What pressure brings the lattice parameter b of WMo3Se2S6 (Cm) to 3.1636 Å, within 0.0030 Å? This was settled by calculations with PBE+D3(BJ), using VASP 6.6.1. No runs can be made at settings other than 0, 2, 4 and 6 GPa.

A first run was made at 0 GPa and gave 3.1809 Å.

Because the result so far was too high and pressure usually shortens the lattice parameters, 4 GPa was chosen next. It gave 3.1458 Å.

From a straight line through the last two runs, the target is expected at about 2.0 GPa. The closest available setting is 2 GPa, and it gave 3.1626 Å.

This lies within the tolerance, and the search was stopped after three runs.